Search over strain along [11-20] under uniaxial stress for a target transverse strain in GaInSe2 (P3m1)

The search described below seeks the strain along [11-20] under uniaxial stress at which GaInSe2 (P3m1) has a transverse strain of 0.69 %, within 0.08 %, with every run done with rev-vdW-DF2 in VASP 6.6.1. Runs are available at -3, -1.5, +1.5 and +3 % and at no other settings, which means the setting in question can only be one of these.

A first calculation at +3 % yields -0.82 %. It is known that a crystal that is stretched in one direction usually shrinks across it. With the current value too low, this pointed the search toward +1.5 %, and the run there gave -0.39 %.

The last step went in the right direction but not far enough, so the next run goes further, to -1.5 %, and gives 0.37 %. Drawing a straight line through the two most recent points puts the target at roughly -2.8 %, and the run at -3 %, the nearest available setting, yields 0.73 %. The result is within the tolerance of the target, which concludes the search.

For reference, the runs discussed so far are listed below in chronological order.

```
strain (%)  transverse strain (%)
3                           -0.82
1.5                         -0.39
-1.5                         0.37
-3                           0.73
```